Dependence of the volume per atom of Ca2ZnCl2O2 (I4/mmm) on pressure

This section determines the pressure required for Ca2ZnCl2O2 (I4/mmm) to reach a volume per atom of 15.45 Å³ within 0.10 Å³. All runs were performed in VASP at the r2SCAN level. Of all conceivable settings, runs are possible only at 0, 5, 10 and 15 GPa.

The first setting tested was 0 GPa, giving 16.43 Å³. As the result is too high and pressure lowers the volume per atom, the search was moved accordingly. With 5 GPa, 15.43 Å³ was obtained.

The required value of 15.45 Å³ is reproduced within the tolerance. No further settings were tried. An exact value of 15.45 Å³ would be expected at approximately 4.90 GPa, by interpolation between the runs.